Which of 11 crystals of space group Fdd2 has a band gap of 3.715 eV, within 0.100 eV? We calculate the band gap one candidate at a time with HSE06 in VASP 6.6.1. Before these calculations, all structures were relaxed with a different method, PBEsol.

We start from the mean atomic mass of each candidate, already available and shown below.

| candidate | mean atomic mass (u) |
|---|---|
| Nb2Te2O9 | 45.0 |
| GePbAs2 | 107.4 |
| V2Te2O9 | 38.5 |
| P2S5 | 31.7 |
| P2O5 | 20.3 |
| SnSe2 | 92.2 |
| HfP2S6 | 48.1 |
| AlGaInAs3 | 72.7 |
| NaLiH4N2 | 7.7 |
| TiP2S6 | 33.6 |
| Ta2Te2O9 | 58.5 |

Earlier results for crystals of space group Fdd2 show that those with a higher mean atomic mass mostly have a smaller band gap. This guides the choice of candidates.

The first result, for AlGaInAs3, is 1.394 eV. To raise the value, the next candidate has a lower mean atomic mass. This is TiP2S6 at 33.6 u, giving 2.428 eV. This is too low, so the next candidate has a lower mean atomic mass: NaLiH4N2, with 7.7 u. It gives 3.721 eV. That meets the target of 3.715 eV within the tolerance. The search ends here, after three runs.